This section records a search among 11 crystals of space group P4mm for one with a Young's modulus of 185.4 GPa, within 6.0 GPa. Each candidate was calculated in turn with MACE-MPA-0 in MACE.

The table below lists the volume per atom of each candidate, taken from earlier calculations.

| candidate | volume per atom (Å³) |
|---|---|
| LaB5P | 11.895 |
| InCu9SnSb | 14.542 |
| Th2PIO2 | 21.887 |
| MnFeCo3Ni3 | 11.283 |
| Th2SbIO2 | 21.653 |
| ZrHfTi2N4 | 10.930 |
| Ti3Ta2CuRh4 | 15.171 |
| Th2AsIO2 | 21.090 |
| MnCo2Ni2Pt3 | 13.141 |
| Nb5Co11 | 12.809 |
| RbKNb2O6 | 16.771 |

I relied on a trend seen in earlier results for crystals of space group P4mm: where the volume per atom is larger, the Young's modulus mostly falls.

A first run for Th2SbIO2 gives 152.3 GPa. Since the result is too low, the next candidate has a smaller volume per atom. I chose Th2AsIO2 (21.090 Å³), which gives 127.2 GPa. Here the result for Th2AsIO2 went against the rule of thumb, away from the target. Since the volume per atom does not settle it, the search continues. Since the result is too low, the next candidate has a smaller volume per atom. I chose RbKNb2O6 (16.771 Å³), which gives 55.8 GPa. Against the rule of thumb, RbKNb2O6 took the result further from the target. The volume per atom alone does not decide the outcome, and the search goes on. Since the result is too low, the next candidate has a smaller volume per atom. I chose MnFeCo3Ni3 (11.283 Å³), which gives 215.6 GPa. A straight line through the last two results puts the target at a volume per atom of about 12.320 Å³. Of the remaining candidates, LaB5P comes closest (11.895 Å³), and it gives 181.3 GPa. This crystal is the one I was looking for.